On the biaxial strain in the (001) plane required for a given volume per atom in Hf2Au (I4/mmm)

The question addressed here is what biaxial strain in the (001) plane gives Hf2Au (I4/mmm) a volume per atom of 20.866 Å³, allowing a deviation of 0.020 Å³. It is answered by calculations with PET-OMat-S in UPET 0.3.1. Runs can be carried out at 0, +1.5, +3 and +4.5 % and at no other settings.

At 0 %, the initial calculation yields 20.552 Å³. So far the value is too low. It is known that stretching a crystal usually gives it more volume. The search therefore continues with +3 %, and the result is 20.879 Å³. This value meets the target within the tolerance, and the search is therefore complete. If the results are interpolated, the exact value of 20.866 Å³ is expected at about +2.88 %.